### Searching crystals of space group I4/mmm that contain oxygen for a given band gap

Question: which of 9 crystals of space group I4/mmm that contain oxygen has a band gap of 3.58 eV, within 0.10 eV? The band gap is calculated with DD-RSH-CAM in VASP, one candidate at a time. Before these calculations, the structures were relaxed with HSE06. Candidates and their known mean atomic mass:

```
candidate  mean atomic mass (u)
Sr2PbO4                   63.78
Ca2GeO4                   30.97
BaO2                      56.44
Sr2SnO4                   51.14
Ca2HfO4                   46.09
Ca2SnO4                   37.55
Ca2ZrO4                   33.63
Ca2PbO4                   50.19
Sr2SiO4                   38.19
```

Among crystals of space group I4/mmm that contain oxygen, earlier results link the two properties. When the mean atomic mass is higher, the band gap is mostly smaller. The choice follows this.

First candidate: Ca2PbO4, giving 3.79 eV. The last result is too high. So a crystal with a higher mean atomic mass is next: BaO2, with 56.44 u. It gives 5.52 eV. The result for BaO2 moved away from the target. This goes against the rule of thumb. So the mean atomic mass is not all that counts. The search goes on. Since the result is too high, the next candidate has a higher mean atomic mass. This is Sr2PbO4, with 63.78 u. Its result: 3.54 eV. This is the crystal that was sought.